Mg2PCl (R3m): the biaxial strain in the (0001) plane for a given maximum zone-centre phonon frequency without LO shift

Wanted is the biaxial strain in the (0001) plane at which the maximum zone-centre phonon frequency without LO shift of Mg2PCl (R3m) comes to 425.8 cm⁻¹, give or take 2.0 cm⁻¹. The answer comes from calculations with PBE in VASP. Results can be obtained at -2.4, -1.2, 0, +1.2 and +2.4 % only.

The search starts at 0 %. The result is 391.7 cm⁻¹.

The result is too low, and one run cannot show the direction. So the next run is at +1.2 %, which gives 387.9 cm⁻¹.

The value moved away from the target, so the direction was wrong. A run on the other side, at −1.2 %, gives 408.9 cm⁻¹.

The linear estimate from the last two runs is about −3.1 %. The next run uses the nearest available setting, −2.4 %, and gives 426.4 cm⁻¹.

This lies within the tolerance. The search ends after four runs.